# Picking one of the crystals of three elements by its formation energy

I was looking for one among 11 crystals of three elements with a formation energy of -0.51 eV/atom, to within 0.10 eV/atom. Each candidate was calculated in turn in VASP using PBE. For every candidate the mean atomic mass was already available, as listed below.

```
candidate	mean atomic mass (u)
VAlO4 (I-4m2)	23.65
CoPtGe3 (Pnma)	94.38
Sc5NiN6 (P-3m1)	30.63
LiNbO3 (R-3)	29.57
TaNbRe2 (P2/m)	161.57
W2SO9 (P4/mmm)	45.31
LuCo6Ge6 (P6/mmm)	74.18
AlGa4Ni (I4/mcm)	60.76
Al3InAg4 (P-6m2)	78.41
Sm2AlFe (Pbcm)	95.89
ZrGeN2 (P-6m2)	47.97
```

I relied on a trend seen in earlier results for crystals of three elements: a higher mean atomic mass mostly came with a higher formation energy.

The search began with Sc5NiN6, for which I got -1.46 eV/atom.

The result fell short, so the next pick was Al3InAg4, which has a higher mean atomic mass (78.41 u). That gave 0.00 eV/atom.

The last two points, on a straight line, pointed to a mean atomic mass of about 61.72 u. Among the remaining crystals, AlGa4Ni with 60.76 u was closest. It gave -0.21 eV/atom.

Since the value was too high, I went for ZrGeN2, with a lower mean atomic mass of 47.97 u. It came out at -0.34 eV/atom.

Too high, so I moved to a lower mean atomic mass and tried W2SO9, whose mean atomic mass is 45.31 u. The result was -1.31 eV/atom.

After five runs, I stopped the search with nothing found. The target was -0.51 eV/atom. The results and the search rule put the wanted mean atomic mass between 45.31 u and 47.97 u, and no candidate left untried had a mean atomic mass there. The nearest we got was ZrGeN2, with -0.34 eV/atom.